Among 11 crystals that contain gallium, one with a maximum zone-centre phonon frequency without LO shift of 592.25 cm⁻¹ within 10.00 cm⁻¹ is sought. Each candidate is calculated separately using PET-OMat-S in UPET. The following table gives the bulk modulus of every candidate. These values come from earlier calculations.

```json
[
  {"candidate": "Al3Ga2As2P3 (R3m)", "bulk modulus (GPa)": 72.53},
  {"candidate": "Mn3Ga2Fe3 (C2/m)", "bulk modulus (GPa)": 141.84},
  {"candidate": "SrGaNO2 (P4/mmm)", "bulk modulus (GPa)": 116.83},
  {"candidate": "Al5GaSb4P2 (Cm)", "bulk modulus (GPa)": 55.75},
  {"candidate": "Y4Sc3GaN8 (P2/m)", "bulk modulus (GPa)": 163.99},
  {"candidate": "Al3Ga2As4N (I-4m2)", "bulk modulus (GPa)": 76.46},
  {"candidate": "Sc4GaN5 (R-3m)", "bulk modulus (GPa)": 197.54},
  {"candidate": "AlGa2In2As5 (R3m)", "bulk modulus (GPa)": 54.82},
  {"candidate": "AlGa4In3N8 (Pm)", "bulk modulus (GPa)": 146.81},
  {"candidate": "Ga5As2P3 (Cm)", "bulk modulus (GPa)": 68.19},
  {"candidate": "Sc6AlGaC2 (P4/mmm)", "bulk modulus (GPa)": 97.95}
]
```

For crystals that contain gallium, earlier results indicate that the maximum zone-centre phonon frequency without LO shift is mostly higher when the bulk modulus is higher. This rule guided the next choice.

Mn3Ga2Fe3 is calculated first. Its maximum zone-centre phonon frequency without LO shift is 275.43 cm⁻¹. The value is below the target, and Sc4GaN5, with a higher bulk modulus of 197.54 GPa, is tried next. It gives 651.98 cm⁻¹. The result is too high, so a crystal with a lower bulk modulus is chosen next: Y4Sc3GaN8, with 163.99 GPa. It gives 588.49 cm⁻¹. The result matches the target of 592.25 cm⁻¹, so this is the crystal sought. The search took three runs.